**Matching a target net spin moment per atom within a set of crystals of space group P3m1**

The task is to pick out, from 12 crystals of space group P3m1, one that has a net spin moment per atom of 0.260 μB within 0.060 μB. We calculate the net spin moment per atom for a single candidate at a time with r2SCAN, run in VASP. The geometry of each crystal was taken from a previous relaxation, which used PBE as its method. The density of states near the Fermi level of each candidate is already known from earlier calculations, and the table below lists it.

| candidate | DOS within 0.2 eV of the Fermi level (states/eV per atom) |
|---|---|
| MnFe2Co7 | 0.77 |
| AlNi2Ag | 0.62 |
| EuSnPN | 0.80 |
| ZrTiNbO6 | 0.49 |
| FeNiPt | 0.80 |
| Co3Cu2 | 0.63 |
| TiAl2Co | 0.63 |
| CoNi2Ir3Si3 | 0.62 |
| HfTiCrN3 | 0.34 |
| Co7Pd3 | 0.67 |
| Zn2CuO3 | 0.51 |
| NiCuIr | 0.78 |

A helpful pattern comes from earlier results for crystals of space group P3m1: when the density of states near the Fermi level is higher, the net spin moment per atom is mostly larger too. We use this to decide where to look. We begin with EuSnPN, whose net spin moment per atom comes out as 1.618 μB. Since the result is too high, the next candidate should have a lower density of states near the Fermi level. Zn2CuO3, at 0.51 states/eV per atom, gives 0.168 μB. Since the result is too low, the next candidate should have a higher density of states near the Fermi level. AlNi2Ag, at 0.62 states/eV per atom, gives 0.271 μB. We have found a suitable crystal: AlNi2Ag, with 0.271 μB, after three runs in total.